We require the biaxial strain in the (001) plane that brings the density of BaSrCuP2 (Cmc2_1) to 4.400 g/cm³ (tolerance 0.006 g/cm³). Runs were made with GPAW at the PBEsol level. Calculations can only be run at the following settings: -1, 0, +1 and +2 %.

The initial run was made at 0 % and gave 4.435 g/cm³.

The value so far is too high. Since stretching a crystal usually lowers its density, the next setting is +2 %, on the side this indicates. It gives 4.365 g/cm³.

A straight line through the last two runs suggests +1.0 %. The nearest setting that can be used is +1 %, giving 4.396 g/cm³.

That is close enough to the target, and the search stops at this point.